This section asks what strain along [0001] under uniaxial stress brings the mean nearest-neighbour distance of TiSiC2 (P6_3mc) to 1.942 Å. A tolerance of 0.001 Å applies, and the calculations use PET-OMat-S in UPET. The accessible settings are limited to -3, -1.5, 0, +1.5 and +3 %.

The initial run is made at 0 % and gives 1.950 Å. The value so far is too high. It is known that stretching a crystal usually moves its atoms apart. The next run therefore uses −1.5 %, which gives 1.941 Å. This lies within the tolerance of the target, and the search ends. Interpolation between the calculated points gives about −1.33 % for a value of exactly 1.942 Å.